# Finding the biaxial strain in the (0001) plane that gives Nb2C (CdI2 type) the minimum optical phonon frequency we want

At what biaxial strain in the (0001) plane does the minimum optical phonon frequency of Nb2C (CdI2 type) reach 143 cm⁻¹, to within 1 cm⁻¹? In this example we answer that question with PBE calculations in CP2K. Each calculation has to use one of the settings listed here: 0, +0.8, +1.6 and +2.4 %.

A first run at 0 % returns 149 cm⁻¹. Our first run sat at one end of the range of settings, and the value it gave was too high. The only way forward is towards the other end, so we try +1.6 % next and obtain 143 cm⁻¹. The result is close enough to the target value of 143 cm⁻¹, so no further runs are needed.